## Target formation energy: a search through crystals of space group Imm2

This search covers 15 crystals of space group Imm2. It looks for a formation energy of -2.759 eV/atom, within 0.100 eV/atom. Each run is a MACE-MPA-0+D3(BJ) calculation in MACE for a single candidate.

For each candidate, the volume per atom was calculated earlier. The table below collects these values.

```json
[
  {"candidate": "Mg2ZnBe2O5", "volume per atom (Å³)": 9.64},
  {"candidate": "MgHg4Te5", "volume per atom (Å³)": 34.92},
  {"candidate": "HfSi2SnO8", "volume per atom (Å³)": 10.13},
  {"candidate": "HfTiSn2O8", "volume per atom (Å³)": 11.98},
  {"candidate": "TaNbN2", "volume per atom (Å³)": 10.73},
  {"candidate": "GaIn2AsP2", "volume per atom (Å³)": 24.85},
  {"candidate": "Al2SeS2", "volume per atom (Å³)": 22.20},
  {"candidate": "Ag2Bi2SO3", "volume per atom (Å³)": 18.13},
  {"candidate": "Mg2Zn2SiSnO8", "volume per atom (Å³)": 10.76},
  {"candidate": "In2SeS2", "volume per atom (Å³)": 27.09},
  {"candidate": "LuYAl2O6", "volume per atom (Å³)": 10.01},
  {"candidate": "Mg6SiGeSn", "volume per atom (Å³)": 22.02},
  {"candidate": "HfTi2SnO8", "volume per atom (Å³)": 11.49},
  {"candidate": "Al2BP3", "volume per atom (Å³)": 17.01},
  {"candidate": "Ga2SeS2", "volume per atom (Å³)": 22.67}
]
```

Earlier results cover crystals of space group Imm2. Within this group, the formation energy is mostly higher when the volume per atom is larger. This trend guides the next choice. First, Mg2Zn2SiSnO8 is tried. Its formation energy is -2.291 eV/atom. Too high. The next pick is LuYAl2O6, whose volume per atom is smaller, at 10.01 Å³. It gives -3.566 eV/atom. The result falls short. The search moves to a larger volume per atom. The candidate is TaNbN2, at 10.73 Å³. The result is -1.117 eV/atom. Since the value is too high, HfSi2SnO8 follows. Its volume per atom of 10.13 Å³ is smaller. The calculation gives -2.729 eV/atom. The tolerance is met. This crystal is the result of the search.